# Share of Bi replaced by Sb at which BiBrO (P4/nmm) attains the wanted lattice parameter a

Sought is the share of Bi replaced by Sb at which BiBrO (P4/nmm) has a lattice parameter a of 3.8706 Å, within 0.0060 Å. Calculations with PBE+D3(BJ) in Quantum ESPRESSO 7.5 are used. Only 0, 25, 50, 75 and 100 % are supported as settings for new runs.

The calculation at 75 % yields 3.8448 Å. The value is too low. To find which way to go, a run at 50 % is made, giving 3.8733 Å. This is within the tolerance, and the search ends.